The task: find, among 8 crystals of space group I-4, one with a band gap of 1.56 eV, to within 0.07 eV. Each candidate is calculated separately with mTASK in VASP. Before these calculations, the structures had been relaxed with PBEsol. For every candidate, we already know the mean atomic mass:

\begin{tabular}{lr}
\hline
candidate & mean atomic mass (u) \\
\hline
ZnAg2SiS4 & 54.7 \\
ZnAu2SiS4 & 77.0 \\
Ga2AgAuS4 & 71.6 \\
CaGaInTe4 & 105.0 \\
Li2ZnSiS4 & 29.4 \\
ZnCu2SiS4 & 43.6 \\
MgGaInTe4 & 102.7 \\
Zn2GeSnAs4 & 77.7 \\
\hline
\end{tabular}

In crystals of space group I-4, mean atomic mass and band gap mostly move in opposite directions: a higher mean atomic mass goes with a smaller band gap. Earlier results show this, and we use it here.

The first candidate is ZnCu2SiS4. Its band gap comes out at 2.93 eV. Since the result is too high, we choose a crystal with a higher mean atomic mass. This is Ga2AgAuS4, at 71.6 u. Its result is 1.51 eV. This crystal meets the target of 1.56 eV. The search ends after two runs.